**Search for the pressure that gives W4Te3S5 (Pm) the wanted lattice parameter a**

For W4Te3S5 (Pm), the pressure was sought at which the calculated lattice parameter a equals 5.6107 Å within 0.0030 Å. All runs used PBE+D3(BJ) in GPAW. At 0, 1, 2, 3 and 4 GPa, and at no other setting, runs could be performed.

Starting at 0 GPa, the calculation yields 5.6477 Å.
So far the result is too high, and pressure usually shortens the lattice parameters. The search therefore moves to 1 GPa, where the value is 5.6296 Å.
Next, 2 GPa is chosen as the available setting nearest to 2.0 GPa, where a straight line through the last two results meets the target. It gives 5.6123 Å.
This meets the target: at 2 GPa the value is 5.6123 Å, after three runs in total.